Finding a crystal with the right electron affinity among films with (11-20) faces

Using PBEsol+D3(BJ) in VASP, we calculate the electron affinity of one candidate at a time, looking among 8 films with (11-20) faces for one that gives 4.2 eV within 0.1 eV. Before these calculations, the crystal structures had been relaxed with a different method, PBEsol. Earlier calculations give the band gap for every candidate, as shown in the following table.

| candidate | crystal structure | film | band gap (eV) |
|---|---|---|---|
| Al3InSb3As(11-20) | R3m | 8.7 Å | 0.49 |
| AlGaInP3(11-20) | P3m1 | 4.0 Å | 1.91 |
| MgZnSe2(11-20) | R3m | 8.2 Å | 2.26 |
| ZnS(11-20) | R3m | 7.6 Å | 2.63 |
| AgBiS2(11-20) | R-3m | 4.1 Å | 2.17 |
| In2AsN(11-20) | P3m1 | 7.7 Å | 0.38 |
| Cd2AsBr(11-20) | P3m1 | 6.7 Å | 1.11 |
| K4TeSe(11-20) | R-3m | 5.6 Å | 1.91 |

Earlier results for films with (11-20) faces show that those with a larger band gap mostly have a smaller electron affinity. We can use this to guide our choice. To begin, we take In2AsN(11-20), which gives 4.5 eV. We are above the target, so we go to Al3InSb3As(11-20), whose band gap of 0.49 eV is larger. This gives 4.2 eV. This is within the tolerance of the target, so this crystal is the one we were looking for.